I looked for the biaxial strain in the (001) plane that gives ZrSn2Pb3O9 (Pmm2) a mean nearest-neighbour distance of 2.133 Å, allowing 0.001 Å either way. The calculations use PBEsol in the unnamed plane-wave code. The available runs cover -0.5, 0, +0.5 and +1 % and nothing in between.

I start at 0 % and get 2.130 Å. At this point the value was too low, and it is known that stretching a crystal usually moves its atoms apart. Following that, I tried +1 %, which gave 2.137 Å. By a linear estimate from the last two runs, the target lies near +0.43 %. I run the closest available setting, +0.5 %, and get 2.133 Å. That is within the tolerance, so I ended the search here after three runs.

For reference, here are all the runs from this entry, in the order they were made.

| strain (%) | mean nearest-neighbour distance (Å) |
|---|---|
| 0 | 2.130 |
| 1 | 2.137 |
| 0.5 | 2.133 |